Which strain along [11-20] under uniaxial stress gives Si (P6_3/mmc) a minimum direct gap of 1.526 eV, within 0.010 eV? Calculations with G0W0@PBE in ABINIT settle this. We relax the crystal structures with r2SCAN before these calculations. The workflow accepts only 0, +0.5, +1 and +1.5 % as settings, so the answer has to come from this list.

At 0 %, the first calculation yields 1.649 eV. We begin at the edge of the range and get a value that is too high. This leaves one direction open, so we continue with +1 % and obtain 1.520 eV. With this result inside the tolerance, the search is complete.